The aim is to find the pressure at which TaAgW3 (Cm) has a density of 16.908 g/cm³ to within 0.020 g/cm³. Each run is a SevenNet-l3i5 calculation in SevenNet. Calculations are available only at 0, 2.5, 5 and 7.5 GPa.

At 0 GPa, the first calculation yields 16.586 g/cm³. The search moves to 5 GPa, because the value is too low and pressure raises the density. The result there is 16.920 g/cm³. With the result this close to 16.908 g/cm³, within the tolerance, no further runs are needed. The search took two runs. The interpolated setting for exactly 16.908 g/cm³ is about 4.82 GPa.